# Selecting a candidate by elastic constant C33 from crystals of space group P4mm that contain silver

Target: an elastic constant C33 of 187.9 GPa, within 4.0 GPa, among 10 crystals of space group P4mm that contain silver. Each candidate is calculated in turn with MACE-MPA-0 in MACE.

The table below lists the formation energy of each candidate, taken from earlier calculations.

| candidate | formation energy (eV/atom) |
|---|---|
| LiTi4CuAg2 | -0.050 |
| Al9CuAgIr | -0.148 |
| Al3Ni2Ag3 | -0.084 |
| NiCu2Ag | 0.113 |
| TiAlNiAg | -0.289 |
| Ag3Rh3Sb2 | -0.085 |
| TiAlCuAg | -0.180 |
| TiCuAgRu | -0.090 |
| Al9AgIrRu | -0.261 |
| TiAlCoAg | -0.287 |

Within crystals of space group P4mm that contain silver, the formation energy and the elastic constant C33 have tended to move in opposite directions: those with a higher formation energy mostly have a lower elastic constant C33. This informs the choice.

Run 1: Ag3Rh3Sb2, with 123.1 GPa.

That is too low, so a crystal with a lower formation energy is next: TiAlNiAg, with a formation energy of -0.289 eV/atom. It gives 188.5 GPa.

That matches the target of 187.9 GPa, and the search ends after two runs.